Picking a crystal from crystals that contain silicon by its band gap

Which of 12 crystals that contain silicon had a band gap of 1.7 eV, within 0.2 eV? To find out, we calculated the band gap of one candidate at a time, using HSEsol in VASP. All structures had been relaxed with PBE before we ran the calculations described here.

Before starting, we collected the known mean atomic mass of each candidate in a table.

| candidate | mean atomic mass (u) |
|---|---|
| Si3N4 (I-43d) | 20.0 |
| Si2GeSn3C6 (Cm) | 46.4 |
| SiO2 (P3_121) | 20.0 |
| TiPtSi (half-Heusler) | 90.3 |
| Si4Ge3Sn (Pm) | 56.1 |
| ZrSiO4 (F-43m) | 30.6 |
| Si2GeC3 (P6_3mc) | 27.5 |
| In2SiGeO7 (Cm) | 40.2 |
| K2SiO3 (C2/c) | 25.7 |
| CdSiN2 (P3m1) | 42.1 |
| Si3SnO8 (C2/m) | 27.6 |
| ZrSiN2O (Cc) | 32.7 |

Our choice was guided by earlier results for crystals that contain silicon. In those, a higher mean atomic mass had mostly come with a smaller band gap.

The search started with Si3N4. The calculation gave 5.3 eV.

The last value was too high, so we looked for a higher mean atomic mass. With 56.1 u, Si4Ge3Sn fit, and it gave 0.2 eV.

A straight line through the last two results put the target at a mean atomic mass of about 45.5 u. Of the candidates left, Si2GeSn3C6 came nearest (46.4 u), and it gave 1.8 eV.

The value lay within the tolerance, so this crystal was the one, and the search was complete after three runs.